## Finding the thickness of a film with (110) faces that gives GaAlN2 (P4/mmm) a target band gap

The band gap of GaAlN2 (P4/mmm) depends on the thickness of a film with (110) faces, and the task is to find the setting at which it equals 2.70 eV within 0.01 eV. All calculations use PBE0@PBE in GPAW. Before these calculations, the structures were relaxed with a different method, PBEsol. Runs can be carried out only at 6.2, 10.3, 14.5 and 18.6 Å, so the answer has to be found among these settings.

The first calculation, at 14.5 Å, gives 2.67 eV.
The value lies below the target. Since one run alone does not indicate the direction to take, a second calculation is done at 18.6 Å, which gives 2.70 eV.
With this result the target of 2.70 eV is met within the tolerance, and the search ends.